What pressure brings the lattice parameter c of ReMoS4 (P2_1/m) to 11.6994 Å, within 0.0500 Å? This was settled by calculations with rev-vdW-DF2, using VASP. The answer has to be looked for among 0, 2, 4 and 8 GPa, since runs are possible at these settings only.

The first run, at 0 GPa, gave 12.1585 Å. Because the result so far was too high and pressure usually shortens the lattice parameters, 2 GPa was chosen next. It gave 11.7943 Å. Going further in the same direction, a run at 8 GPa was made, giving 11.2438 Å. As the target is bracketed by the runs at 2 GPa and 8 GPa, a run at 4 GPa, between them, followed and gave 11.5578 Å. The target of 11.6994 Å could not be met within the tolerance. It falls between the results for 2 GPa and 4 GPa, two neighbouring settings, and of these 2 GPa is closer, with 11.7943 Å. Interpolating linearly between the two results places the target at about 2.8 GPa.